A search of crystals of space group I4mm that contain germanium for a specified elastic constant C33

Among 9 crystals of space group I4mm that contain germanium, we look for an elastic constant C33 of 124 GPa, within 10 GPa, by computing one candidate at a time with PBEsol in the unnamed code. Earlier calculations provide the formation energy of each candidate, listed in the following table.

```json
[
  {"candidate": "BaAl2AuGe", "formation energy (eV/atom)": -0.5969},
  {"candidate": "Ti3TaGe2", "formation energy (eV/atom)": -0.5831},
  {"candidate": "TiWGe", "formation energy (eV/atom)": -0.2626},
  {"candidate": "VSiGe", "formation energy (eV/atom)": -0.3466},
  {"candidate": "SrNiGe3", "formation energy (eV/atom)": -0.5306},
  {"candidate": "WSiGe", "formation energy (eV/atom)": -0.2154},
  {"candidate": "VWGe", "formation energy (eV/atom)": -0.0773},
  {"candidate": "MoSiGe", "formation energy (eV/atom)": -0.3996},
  {"candidate": "BaIn2AuGe", "formation energy (eV/atom)": -0.5477}
]
```

The choice follows a trend from earlier results: among crystals of space group I4mm that contain germanium, a higher formation energy mostly comes with a higher elastic constant C33. Our first calculation, for WSiGe, gives 455 GPa. To bring the value down, we move to BaAl2AuGe, which has a lower formation energy (-0.5969 eV/atom). Its result is 108 GPa. From a straight line through the two most recent results, the target corresponds to a formation energy of about -0.5793 eV/atom. The closest remaining crystal is Ti3TaGe2 (-0.5831 eV/atom), with a result of 318 GPa. The search does not yield a crystal. By the guiding rule and the computed results, a suitable crystal has a formation energy above -0.5969 eV/atom and below -0.5831 eV/atom. None of the candidates left untried meets this condition. The nearest value among the results belongs to BaAl2AuGe and amounts to 108 GPa.